At which strain along [1-100] under uniaxial stress does the density of VMoS4 (P-6m2) come to 4.421 g/cm³, within 0.005 g/cm³? Calculations with rev-vdW-DF2 in VASP are used to answer this. Calculations are available only at the following settings: -2, -1, 0, +1 and +2 %.

A first calculation at 0 % gives 4.367 g/cm³. It is known that stretching a crystal usually lowers its density. As the value was too low, the search moved to -1 %, and the result was 4.393 g/cm³. The linear estimate from the last two runs is about -2.1 %. The run is made at -2 %, the nearest available setting, and gives 4.418 g/cm³. This meets the target within the tolerance. In total, three runs were needed.